We sought, among 12 crystals that contain oxygen, a crystal with a shear modulus of 19 GPa, within 2 GPa. The shear modulus was calculated for one candidate at a time with SevenNet-l3i5 in SevenNet 0.13.0.

Earlier calculations provide the formation energy for every candidate. These values are collected in the following table.

| candidate | structure | formation energy (eV/atom) |
|---|---|---|
| LuNbO4 | P2_1 | -3.0519 |
| Ba2NbRuO6 | Fm-3m | -2.3420 |
| SiGeS2O2 | C2 | -1.2824 |
| MgZnSiO4 | I2_12_12_1 | -2.4016 |
| KLaZr2O6 | Pmm2 | -3.1449 |
| Ba2As2O5 | P2_1/c | -2.0582 |
| SnO2 | fluorite | -1.3954 |
| ZrHf2SnO8 | Cm | -2.9941 |
| HfTiSn2O8 | C2/m | -2.4465 |
| La4B2NO4 | Cm | -2.3008 |
| Zn4CdGeO6 | Cm | -1.2307 |
| Sc2ZnPbO6 | P-6m2 | -2.1202 |

For crystals that contain oxygen, earlier calculations indicate that the shear modulus is mostly lower where the formation energy is higher. This relation informed the order in which candidates were examined.

The calculation for Sc2ZnPbO6, the first candidate, gives 23 GPa. Since the result is too high, a candidate with a higher formation energy was selected, namely Ba2As2O5 (-2.0582 eV/atom), which gives 19 GPa. Its value matches the target of 19 GPa within the tolerance, so this is the crystal being looked for.